## Target electron affinity for CdI2 (P3m1): search over number of layers

For CdI2 (P3m1), the number of layers giving an electron affinity of 3.318 eV within 0.004 eV is located by calculations with PBE0@PBE in GPAW. The geometries used here had been relaxed with r2SCAN+D3(BJ). Runs can be performed at 1, 2, 3 and 4 layers, and at no other setting.

Run 1 is made at 4 layers and gives 3.326 eV. The first run used the extreme setting at one end of the available range, and its value was already too high. Only settings on one side of it could therefore bring the value down, and the next run used 3 layers, which gave 3.324 eV. Moving further in the same direction, the next run at 1 layer gives 3.217 eV, since the last step was not sufficient. The runs at 1 layer and 3 layers enclose the target, so the next run is placed at 2 layers, yielding 3.315 eV. This lies within the tolerance of the target value, and the search ends here.